**Setting the strain normal to the plane of Co8RhIr (P3m1) through the biaxial strain in the (0001) plane**

The task is set for Co8RhIr (P3m1). At which biaxial strain in the (0001) plane does its strain normal to the plane come to −0.7 %, within 0.1 %? Calculations with MACE-MPA-0 in MACE 0.3.16 are used to answer this. Available settings: -1.5, -0.75, +0.75 and +1.5 %. No other settings can be run.

The search is started at −1.5 %. The result is 0.9 %. The present value is too high. The side to search is set by a known relation: a crystal that is stretched in a plane usually gets thinner across it. Accordingly −0.75 % is used. It yields 0.5 %.

A straight line through the last two results points to about +1.50 %. The closest available setting, +1.5 %, gives −1.0 %. The last two runs are joined by a straight line. It meets the target at about +1.05 %. At +0.75 %, the nearest setting, −0.5 % is found. The target of −0.7 % is bracketed by +0.75 % and +1.5 %. These settings are neighbours, so nothing lies between them. Neither result is within the tolerance. +0.75 % gives the closest value, −0.5 %. The estimate from a straight line between the two is about +1.05 %.